Among 10 crystals that contain barium, which one has a Fermi velocity of 4.90 ×10⁵ m/s (within 0.10 ×10⁵ m/s)? We compute candidates singly with PBE in CP2K. Before these calculations, PBEsol relaxes the crystal structures.

Each candidate comes with a known mean atomic mass, listed below.

<table>
<tr><th>candidate</th><th>mean atomic mass (u)</th></tr>
<tr><td>BaZrPI (R3m)</td><td>97</td></tr>
<tr><td>BaHfO2 (R3m)</td><td>87</td></tr>
<tr><td>BaHfC2 (R3m)</td><td>85</td></tr>
<tr><td>BaTaSe2 (P-6m2)</td><td>119</td></tr>
<tr><td>BaHfS2 (R3m)</td><td>95</td></tr>
<tr><td>BaSi2 (R-3m)</td><td>64</td></tr>
<tr><td>BaHfSe2 (R3m)</td><td>118</td></tr>
<tr><td>BaHg (CsCl type)</td><td>169</td></tr>
<tr><td>BaGeCO (R3m)</td><td>59</td></tr>
<tr><td>Ba3Sr (Fm-3m)</td><td>125</td></tr>
</table>

We let earlier results guide the choice: for crystals that contain barium, the Fermi velocity is mostly higher where the mean atomic mass is higher.

BaHfO2 comes first. Its Fermi velocity is 1.92 ×10⁵ m/s.

That is too low, so we take a crystal with a higher mean atomic mass: BaTaSe2, with 119 u. It gives 4.89 ×10⁵ m/s.

The result satisfies the target 4.90 ×10⁵ m/s, so the search ends here. It takes two runs.